Among 9 films with (010) faces that contain oxygen, we search for a band gap of 2.9 eV, with a tolerance of 0.1 eV. The band gap is calculated for one candidate after another, with PBE in CP2K.

The following table gives the mean nearest-neighbour distance of every candidate, taken from earlier calculations.

```
candidate     crystal structure                    film  mean nearest-neighbour distance (Å)
CaTi2O5(010)               Pmmn                  11.8 Å                               1.8900
GeSnO4(010)              P2_1/c                   9.3 Å                               1.9196
WMoO4(010)                 Cmmm                   7.0 Å                               1.9450
Nb2O5(010)                 Pmmn                  12.9 Å                               1.8661
TiO2(010)                  Pbcn                   5.6 Å                               1.8408
NbWO4(010)                 Cmmm                  14.1 Å                               1.9716
HfSnO4(010)                   –  10 Å, O at the surface                               2.0242
HfO2(010)                P2_1/c                  10.3 Å                               2.0193
SiGeO4(010)                Cmmm                  12.3 Å                               1.8160
```

Earlier results for films with (010) faces that contain oxygen show a trend. Those with a larger mean nearest-neighbour distance mostly have a smaller band gap. I used this to choose the next candidate. The first candidate is HfSnO4(010). Its band gap comes out as 1.1 eV. The value is too low, so the next crystal needs a smaller mean nearest-neighbour distance. We try CaTi2O5(010) (1.8900 Å) and get 2.8 eV. That matches the target of 2.9 eV within the tolerance. The search ends with this crystal.